### A target mean nearest-neighbour distance among crystals of space group P3m1 that contain antimony

We have 11 crystals of space group P3m1 that contain antimony and want the one whose mean nearest-neighbour distance is 2.6694 Å, give or take 0.0100 Å. Using PBEsol in GPAW, we compute the mean nearest-neighbour distance candidate by candidate. The table below gives the mean atomic mass of each candidate, which is known beforehand.

```
candidate   mean atomic mass (u)
In3SbAsP                      95
Ca2SbI                        82
CuAgPdSb                     100
Al2InSb2As                    81
AlIn3Sb4                     107
GaInSb2                      107
B2SbAs                        55
Ga2InSbAs2                    88
CaGaAgSb2                     92
Al2GaSb2As                    74
AlGa5Sb6                      92
```

We can use a trend from earlier results. For crystals of space group P3m1 that contain antimony, the mean nearest-neighbour distance is mostly larger where the mean atomic mass is higher. The first candidate is AlIn3Sb4, and its mean nearest-neighbour distance comes out as 2.7550 Å. Above the target, so we choose In3SbAsP, whose mean atomic mass of 95 u is lower, and obtain 2.6282 Å. A straight line through the last two results puts the target at a mean atomic mass of about 99 u. Of those left, CuAgPdSb comes nearest (100 u), and it gives 2.6741 Å. This crystal meets the target, and we stop after three runs.